I searched for the biaxial strain in the (100) plane that gives SnO2 (rutile) a band gap of 0.70 eV, accepting a deviation of 0.04 eV. All runs used PBEsol with SIESTA 5.4.2. It should be said that the calculations are restricted to -3.6, -2.4, -1.2 and 0 %.

At -2.4 %, the calculation gives 0.95 eV.

The value is above the target. Since one point does not indicate the direction, I tried -1.2 % next, which gave 0.69 eV.

The result is within the tolerance, which ends the search after two runs.